For Sn2TeSe (single layer), the aim is an ionisation energy of 4.454 eV within 0.040 eV, reached by varying the biaxial strain in its plane. The runs use HSE06 in VASP 6.6.1. Runs can be carried out at -2.4, -1.2, 0, +1.2 and +2.4 %, and at no other setting.

The search begins at 0 %, where the result is 4.246 eV. As the value falls short of the target and the direction of change is not yet known, a further run at +2.4 % is made. It yields 4.602 eV.

A straight line through the last two runs reaches the target at about +1.4 %. The nearest available setting is +1.2 %, which gives 4.429 eV. With the result inside the tolerance, the search is complete after three runs.